Searching among crystals of three elements for a given formation energy

The goal is a crystal with a formation energy of -2.4700 eV/atom, within 0.0900 eV/atom, from among 9 crystals of three elements. Each candidate is computed separately using PBEsol in VASP. Values of the mean nearest-neighbour distance from earlier calculations are given below for all candidates.

```
candidate,structure,mean nearest-neighbour distance (Å)
Sc2AlSi2,Immm,2.5643
CoNiW2,Pmmm,2.6167
CsNbO3,Amm2,2.0648
ScIn3O6,R3,2.1044
LaGa5Pt,P4/mmm,2.7229
TiGeO4,Pmmm,1.9120
Zn3Ni3Ge2,Pm,2.4996
InHgO2,P6_3/mmc,2.2147
ZrGe3O8,C2/m,1.9137
```

Among crystals of three elements, a larger mean nearest-neighbour distance has mostly gone with a higher formation energy in earlier results. The choice of candidates follows this. For the first candidate, CoNiW2, the calculated formation energy is 0.0226 eV/atom. The value lies above the target. Next comes TiGeO4, which has a smaller mean nearest-neighbour distance, namely 1.9120 Å, and gives -2.4588 eV/atom. The target was -2.4700 eV/atom. This crystal meets it within the tolerance, so the search stops here.